The aim was to find the share of Al replaced by In that brings the band gap of YAlN2 (P3m1) to 1.7 eV, within a tolerance of 0.1 eV, on the basis of PBEsol calculations carried out in VASP. Runs can be carried out only at 0, 33.3, 66.7 and 100 %, with no intermediate settings.

A first calculation at 33.3 % gives a value of 1.3 eV.

This falls below the target, so a second run at 100 % was needed to see which way to proceed, and it gives 0.6 eV.

The last step went in the wrong direction, so the next run was made on the other side, at 0 %, giving 1.7 eV.

Since this is within the tolerance, the search is complete after three runs.